### Finding a crystal with a set effective electron mass among crystals of space group Cm

Which of these 8 crystals of space group Cm has an effective electron mass of 0.650 mₑ, to within 0.010 mₑ? We work through them one at a time with WC in FLEUR. Keep in mind that the geometries were taken from a PBEsol relaxation done beforehand.

The table below lists the band gap of each candidate, taken from earlier calculations.

```
candidate  band gap (eV)
B4PN3                1.1
YSc4InN6             0.5
ScInN2               1.4
MgZn5O6              1.1
NaLi7O4              4.3
YScAlInN4            1.3
Sc4AlInN6            0.8
Ge2TeS               0.4
```

Among crystals of space group Cm, a larger band gap mostly goes with a larger effective electron mass, according to earlier results. This tells us where to look first.

1. We begin with YSc4InN6 and obtain 0.298 mₑ.
2. The result is below the target. We move to a larger band gap and pick ScInN2 (1.4 eV), which gives 0.188 mₑ.
3. With ScInN2 we went further from the target instead of closer. The band gap clearly does not decide everything, but we continue. Since we fell short, we look for a larger band gap. NaLi7O4, at 4.3 eV, gives 0.648 mₑ.

That is close enough to 0.650 mₑ, and this crystal is the one we were after.